The volume per atom of GaInAs2 (P-4m2) should come to 26.82 Å³, within 0.02 Å³. The strain along [110] under uniaxial stress that achieves this is sought with PET-OMat-S in UPET 0.3.1. At 0, +1, +2 and +3 % a run is possible, and at no other setting.

Starting at 0 % yields 26.69 Å³. Because stretching a crystal usually gives it more volume, a value that is too low calls for a move toward +1 %. There the result is 26.79 Å³. That step moved toward the target, not far enough. A run at +3 % yields 26.97 Å³. The target lies between the results at +1 % and +3 %. So +2 %, between them, comes next. It gives 26.88 Å³. With +1 % and +2 % adjacent and the target of 26.82 Å³ between their results, the search can go no further. Each misses the tolerance. The closer one is +1 %, giving 26.79 Å³. A line through both results meets the target at about +1.3 %.

Every run mentioned so far is collected in the following table, first to last.

| strain (%) | volume per atom (Å³) |
|---|---|
| 0 | 26.69 |
| 1 | 26.79 |
| 3 | 26.97 |
| 2 | 26.88 |